Which of 13 films that contain barium has an ionisation energy of 2.830 eV, within 0.100 eV? I calculate the ionisation energy with PBE in CP2K, one candidate at a time. The geometries were fixed in advance by a relaxation with PBEsol, and these calculations used them as they were.

The table shows the band gap of the candidates, taken from earlier calculations.

| candidate | crystal structure | film | band gap (eV) |
|---|---|---|---|
| BaCO3(100) | C2/m | 13.5 Å | 3.98 |
| BaTiNi2Sb2(11-20) | R3m | 4.3 Å | 0.37 |
| BaTa2O6(100) | Pbam | 6.1 Å | 2.88 |
| BaTaSbO6(11-20) | P312 | 5.4 Å | 2.54 |
| BaAlSiH(11-20) | P3m1 | 10.8 Å | 0.45 |
| BaMgGe(100) | P4/nmm | 4.6 Å | 0.27 |
| BaSrSnO4(001) | – | 13 Å, Sr at the surface | 2.50 |
| BaNaP(10-10) | P-62m | 20.4 Å | 0.58 |
| BaSr2O3(10-10) | P-3m1 | 6.4 Å | 0.47 |
| BaTiAg2Se4(010) | I222 | 3.7 Å | 1.47 |
| BaSrTiO4(100) | I4mm | 3.9 Å | 2.84 |
| BaCSNCl(010) | P2_1/m | 11.4 Å | 3.92 |
| BaLiBi(11-20) | P-6m2 | 9.7 Å | 0.19 |

Within films that contain barium, the earlier data show that a larger band gap usually means a higher ionisation energy. This guides which crystal I look at next.

The first candidate is BaTiNi2Sb2(11-20). Its ionisation energy comes out as 3.423 eV. To bring the value down, I go to a crystal with a smaller band gap: BaLiBi(11-20) (0.19 eV). It gives 2.761 eV. So this is the crystal the search was after, and I stop here.